At what biaxial strain in the (0001) plane does the density of GeSn3C2 (P3m1) reach 6.52 g/cm³, within 0.02 g/cm³? We answer this with PET-MAD-S 1.6 calculations in UPET. Pick from -3.6, -2.4, -1.2 and 0 %. Those are the only settings we can run.

The first run, at 0 %, gives 6.40 g/cm³. With the value too low, we look to what we know: stretching a crystal usually lowers its density. This points to −2.4 %, which gives 6.62 g/cm³.

From the last two runs, a linear estimate puts the target at about −1.3 %. We take −1.2 %, the closest available. It gives 6.51 g/cm³. That is within the tolerance, so the search stops here.